# SrZrO3 (I4/mcm): finding the strain along [110] under uniaxial stress that gives the wanted density

The task: find the strain along [110] under uniaxial stress at which SrZrO3 (I4/mcm) has a density of 5.38 g/cm³, within 0.01 g/cm³. We use rigid-ion Morse in LAMMPS for each run. Keep the available settings in mind. They are -3, -2, -1 and 0 %, and nothing in between.

We start at 0 %. The result is 5.33 g/cm³. With the value too low, we look to what we know: stretching a crystal usually lowers its density. This points to -1 %, which gives 5.38 g/cm³. Good, that is within the tolerance. No more runs are needed.